Among 17 crystals of space group Cm that contain carbon, which one has a density of 4.79 g/cm³ (within 0.20 g/cm³)? We compute candidates singly with PBE in the unnamed plane-wave code. We start from the known mean atomic mass of all candidates:

| candidate | mean atomic mass (u) |
|---|---|
| Si8SnC3 | 32 |
| GeC | 42 |
| Si10SnC | 34 |
| Si7C | 26 |
| Si3Ge4Sn2C | 62 |
| GePb2C | 125 |
| TiNb5C3N3 | 49 |
| Si4SnC3 | 33 |
| Si2SnC3 | 35 |
| GeSn2C | 81 |
| MoSi3C4 | 29 |
| Ge2Pb2C | 114 |
| Si2GeSn3C6 | 46 |
| Si3Ge4SnPbC | 71 |
| Hf2CN | 96 |
| Nb2V2CN3 | 43 |
| TiSiC2 | 25 |

For crystals of space group Cm that contain carbon, earlier results link a higher mean atomic mass mostly to a higher density. We pick candidates with this in mind. We start with Si8SnC3, which gives 3.06 g/cm³. Too low, so we turn to a higher mean atomic mass and pick Si2GeSn3C6 (46 u). The result is 5.63 g/cm³. A straight line through the last two results places the target at a mean atomic mass of about 41 u. Among the remaining candidates, GeC comes nearest, with 42 u, and gives 5.71 g/cm³. GeC goes against the rule of thumb and moves away from the target. The mean atomic mass alone does not decide, and we go on. We need a lower mean atomic mass and take Si10SnC, with 34 u. It returns 2.91 g/cm³. Since the value is too low, we choose Si2SnC3, with a higher mean atomic mass of 35 u, and obtain 4.73 g/cm³. This meets the target 4.79 g/cm³, so this crystal is the one we look for. The search ends after five runs.